Among 11 crystals of space group Cm that contain carbon, one with a density of 6.41 g/cm³, within 0.30 g/cm³, is sought. Candidates are calculated one at a time with PBE in CP2K 2026.2. Each candidate comes with a known mean atomic mass:

```
candidate,mean atomic mass (u)
Si2Ge2PbC,70.11
NbW3CN3,87.31
Ta3NbCN3,86.22
VW3CN3,82.06
SiSnPbC,91.50
Sn7C,105.37
TaW3CN3,98.31
Si2Ge3C5,33.41
Ti2CN,30.44
Si6GeC5,25.10
Ta4WMoC2N4,90.30
```

For crystals of space group Cm that contain carbon, earlier results show that the density is mostly higher when the mean atomic mass is higher, so the next candidate is chosen with that in mind.

1. The first calculation, for TaW3CN3, gives 13.21 g/cm³.
2. The result is too high. Next is Si2Ge3C5, whose mean atomic mass is lower at 33.41 u, and it gives 4.72 g/cm³.
3. That lies below the target. Choosing a higher mean atomic mass leads to Si2Ge2PbC, at 70.11 u, which gives 5.79 g/cm³.
4. A linear estimate puts the target near a mean atomic mass of 91.38 u, so SiSnPbC, the nearest remaining at 91.50 u, comes next. The result is 6.54 g/cm³.

Its result matches the target of 6.41 g/cm³ within the tolerance, and the search stops after four runs.